Goal: find the share of Pb replaced by Sn at which LaPb3 (Cu3Au type) has a formation energy of -0.52 eV/atom, within 0.01 eV/atom. We use WC calculations in SIESTA. Values are available at 0, 33.3, 66.7 and 100 %. Other settings have no entries.

First run: at 66.7 %, -0.58 eV/atom. Too low. A single run gives no direction, so we try 100 %. The result is -0.64 eV/atom. Drawing a straight line through the last two results puts the target near 33 %. The closest setting we can use is 33.3 %. The result is -0.52 eV/atom. This is close enough to -0.52 eV/atom. The search is complete.

The runs are listed here in the order they were made.

| share replaced (%) | formation energy (eV/atom) |
|---|---|
| 66.7 | -0.58 |
| 100 | -0.64 |
| 33.3 | -0.52 |